A crystal with a chosen effective hole mass from among crystals of four elements

Using Quantum ESPRESSO with PBEsol, we calculate the effective hole mass of 15 crystals of four elements, one at a time, until one reaches 2.516 mₑ within 0.100 mₑ. We start from the band gap of the candidates, as found in earlier calculations.

| candidate | structure | band gap (eV) |
|---|---|---|
| HfBN2Cl | I-4m2 | 2.94 |
| AlIn3As2P2 | Fmm2 | 0.57 |
| Zn3HgPbS5 | R3m | 0.57 |
| AlInTeC | R3m | 0.55 |
| Ca4AsPO | P4/mmm | 1.13 |
| TaSn2BiO6 | R-3 | 1.91 |
| KLaC2O6 | Cm | 4.11 |
| Mg3SiGe2N6 | P31c | 0.57 |
| Mg2VBO6 | R3 | 2.96 |
| ScV2GaO8 | P-1 | 2.02 |
| CaZnC2O6 | R-3 | 4.04 |
| Sc3Ga2InN6 | P2/m | 1.18 |
| RbPbI2Br | P4/mmm | 1.20 |
| CaCu2SiTe4 | I-42m | 0.78 |
| ScNbPb2O6 | Amm2 | 2.65 |

We are guided by a trend from earlier results for crystals of four elements: a larger band gap mostly comes with a larger effective hole mass.

Our first calculation, for CaCu2SiTe4, yields 0.457 mₑ. The result is below the target. Next is Mg2VBO6, with a larger band gap of 2.96 eV, giving 2.524 mₑ. With this result the crystal meets the target of 2.516 mₑ, and we stop after two runs.